## Target defect formation energy among oxygen vacancies in crystals that contain oxygen

The aim is to find a crystal among 14 oxygen vacancies in crystals that contain oxygen whose defect formation energy is 1.049 eV, accurate to 0.200 eV. Candidates are run one at a time with PBE in Quantum ESPRESSO 7.5.

Earlier calculations give the following maximum shifts of a host atom for the candidates.

\begin{tabular}{lrrr}
\hline
candidate & crystal structure & defect & max. shift of a host atom (Å) \\
\hline
SiO2 & P3\_121 & O vacancy, cell of 26 atoms & 0.665 \\
Zr2SiGeO8 & I-4 & O vacancy (next to 1 Ge), cell of 23 atoms & 0.365 \\
Ta3VO10 & Amm2 & O vacancy (site 5 of 6), cell of 27 atoms & 0.537 \\
ZrTi2Pb3O9 & Cmm2 & O vacancy (next to 2 Ti), cell of 29 atoms & 0.259 \\
BeSO4 & I-4 & O vacancy, cell of 29 atoms & 0.274 \\
SrO & rock salt & O vacancy, cell of 31 atoms & 0.065 \\
GeSn3O8 & Cmmm & O vacancy (site 3 of 3), cell of 23 atoms & 0.092 \\
ZrHf3O8 & P2/m & O vacancy (site 4 of 4), cell of 23 atoms & 0.056 \\
ZrO2 & I4\_1/amd & O vacancy, cell of 29 atoms & 0.056 \\
ZrNbO4 & P-4m2 & O vacancy (next to 2 Zr), cell of 23 atoms & 0.180 \\
BaSrNb2O6 & P4/mmm & O vacancy (site 2 of 3), cell of 29 atoms & 0.090 \\
SrSb2O6 & P-31m & O vacancy, cell of 26 atoms & 0.175 \\
Mn3Zn2O8 & P6\_3mc & O vacancy (next to 3 Mn), cell of 25 atoms & 0.045 \\
WMoO6 & P4cc & O vacancy (next to 1 W), cell of 31 atoms & 0.651 \\
\hline
\end{tabular}

The choice is guided by earlier results for oxygen vacancies in crystals that contain oxygen, in which candidates with a larger maximum shift of a host atom mostly have a lower defect formation energy.

Starting with the O vacancy in Ta3VO10, the result is 4.542 eV. The result is too high. Choosing a larger maximum shift of a host atom, we take the O vacancy in SiO2, whose maximum shift of a host atom is 0.665 Å, and get 1.136 eV. This is the crystal we were looking for, so the search ends here.